Calculations with PBE in Quantum ESPRESSO are used to find which of 12 crystals of space group P2_1 has a density of states near the Fermi level of 0.263 states/eV per atom to within 0.020 states/eV per atom, treating one candidate at a time. The table below gives the known mean atomic mass of every candidate.

```
candidate  mean atomic mass (u)
PdPtSiGe                 100.55
MnMoGe2                   74.04
CoPtSi2                   77.55
CoNiSiGe                  54.59
GaFe2Sb                   75.79
Fe2SiGe                   53.10
CoPtSiGe                  88.68
CoRuSi2                   54.04
Pt2SiGe                  122.72
Mn2AlSb                   64.65
CdAgIrSn                 132.80
NiPtSiGe                  88.62
```

Earlier results show a trend for crystals of space group P2_1: those with a higher mean atomic mass mostly have a lower density of states near the Fermi level. Candidates are chosen with this in mind.

1. For Mn2AlSb, the first candidate, the result is 0.518 states/eV per atom.
2. This is above the target, so a crystal with a higher mean atomic mass is taken next. The choice is CoPtSiGe, whose mean atomic mass is 88.68 u, and it gives 0.539 states/eV per atom.
3. The value for CoPtSiGe lies further from the target than before, although the rule of thumb suggested otherwise. Factors other than the mean atomic mass therefore play a role. The search is continued. Since the value exceeds the target, the next candidate should have a higher mean atomic mass. The calculation for Pt2SiGe, whose mean atomic mass is 122.72 u, gives 0.228 states/eV per atom.
4. Because the result lies below the target, the choice falls on a crystal with a lower mean atomic mass, namely PdPtSiGe (100.55 u). The calculated value is 0.267 states/eV per atom.

The result matches the target of 0.263 states/eV per atom within the tolerance, so this crystal is the one sought, found after four runs.